### MgBeO2 (P3m1): mean nearest-neighbour distance against thickness of a film with (11-20) faces

The goal is a mean nearest-neighbour distance of 1.661 Å for MgBeO2 (P3m1), within 0.001 Å. The setting varied is the thickness of a film with (11-20) faces. Calculations use PBEsol in VASP. Only the settings 4.5, 7.5, 10.5 and 13.5 Å are available for runs.

A first calculation is made at 10.5 Å. It returns 1.680 Å. Since the value is too high, the setting has to change. Which way to change it is unknown after one run. The run at 4.5 Å gives 1.661 Å. The target of 1.661 Å is reached within the tolerance. The search stops after two runs.